To find the pressure that gives BN (P6_3/mmc) a minimum direct gap of 3.41 eV within 0.01 eV, I ran LDA calculations in ABINIT. The setup allows runs at 0, 0.5, 1 and 2 GPa and at no other settings.

Run one, at 1 GPa: 3.35 eV.

This is below the target, and the direction is not yet known. A second run at 0.5 GPa gives 3.41 eV. That meets the target: at 0.5 GPa the value is 3.41 eV, after two runs.